A target volume per atom among crystals of space group R3m

Among 10 crystals of space group R3m, we seek one with a volume per atom of 33.622 Å³, allowing a deviation of 0.300 Å³. Each candidate is calculated separately with PBE+D3, using CP2K.

The known mean atomic masses of the candidates are given in the table that follows.

```
candidate   mean atomic mass (u)
In2SbN                      91.4
GaInTe2                    109.9
Zn3Cd5SeS7                  66.3
Al2TeSe                     65.1
Cd5Hg3SeS7                  91.7
Cu2SeBr                     71.5
AlInP2                      50.9
AlIn3SbP3                   73.3
Ga3In2As4P                  76.9
Ga2In2Sb3P                  95.7
```

Earlier results for crystals of space group R3m show that those with a higher mean atomic mass mostly have a larger volume per atom, and this guided the choice of candidates.

Calculating Zn3Cd5SeS7 first yields a volume per atom of 23.561 Å³. Being below the target, this calls for a higher mean atomic mass. The next candidate is therefore Ga2In2Sb3P, whose mean atomic mass of 95.7 u leads to 30.442 Å³. According to a linear estimate based on the last two results, a mean atomic mass of about 109.3 u should meet the target. Of the remaining candidates, GaInTe2 lies closest at 109.9 u, and the calculation returns 33.765 Å³. With this the search ended, since this crystal meets the target of 33.622 Å³, after three runs in total.